Locating a target minimum optical phonon frequency for LuInCu2 (Heusler) by scanning the pressure

This work finds, by PET-MAD-S 1.6 calculations with UPET, the pressure for which the minimum optical phonon frequency of LuInCu2 (Heusler) equals 143 cm⁻¹ to within 2 cm⁻¹. Runs are available at 0, 5, 10 and 15 GPa and at no intermediate values.

We start at 0 GPa and obtain 120 cm⁻¹. With the first run at an extreme setting falling short of the target, the search continues only toward the remaining side. At 10 GPa, the value is 144 cm⁻¹.

This value is within the tolerance, and the search stops here after two runs. Exactly 143 cm⁻¹ corresponds, by interpolation, to roughly 9.58 GPa.